The question here is which of 11 crystals that contain tin has a band gap of 3.318 eV, within 0.100 eV. The band gap is calculated one candidate at a time with r2SCAN in the unnamed code. Earlier calculations give the formation energy for every candidate, as shown in the following table.

| candidate | structure | formation energy (eV/atom) |
|---|---|---|
| TiSnPb2O6 | Fm-3m | -2.046 |
| Sr2HfSnO6 | C2/m | -3.078 |
| NiCuAgSn | R3m | 0.097 |
| Ca2TiSnO6 | Fm-3m | -2.854 |
| SnCO4 | C2/m | -1.126 |
| YPt2SnP | P4/nmm | -0.928 |
| AuSn2Bi2 | C222 | 0.097 |
| GeSnO4 | Immm | -1.793 |
| BeCdSn2P4 | I-4 | -0.213 |
| SrSnS2 | P2_1/c | -1.506 |
| Si5Ge2Sn | Cm | 0.071 |

For crystals that contain tin, previous calculations suggest that a higher formation energy usually goes together with a smaller value of the band gap. The search made use of this trend.

For the first candidate, Si5Ge2Sn, the calculated band gap is 0.559 eV.

Since the result is below the target, a crystal with a lower formation energy is chosen next. This is GeSnO4, whose formation energy is -1.793 eV/atom, and it gives 1.854 eV.

The result lies below the target, so Ca2TiSnO6 is tried next, as its formation energy is lower (-2.854 eV/atom). It gives 3.651 eV.

The value is too high. The next choice is therefore TiSnPb2O6, which has a higher formation energy of -2.046 eV/atom, and its result is 3.114 eV.

At this point the search has to end. The results so far, read together with the rule we followed, point to a formation energy somewhere between -2.854 eV/atom and -2.046 eV/atom, but there is no candidate left to try in that interval. Of the four runs, the one for TiSnPb2O6 came nearest, giving 3.114 eV.